We want to find the pressure at which the minimum direct gap of NaYGe2O6 (P4/mmm) reaches 2.88 eV, within 0.05 eV. To answer this, we run calculations with PBEsol in GPAW 26.7.0. Only the settings 0, 4, 8 and 16 GPa are open to us for calculations.

The search starts at 0 GPa, where the result is 1.93 eV.

I start at one end of the range, and the result falls short. This leaves settings on one side only. With 8 GPa, the value becomes 2.42 eV.

A linear estimate from the last two points puts the target at about 15.5 GPa. The closest setting available is 16 GPa, and it yields 2.85 eV.

This lies within the tolerance of the target, so the search ends after three runs.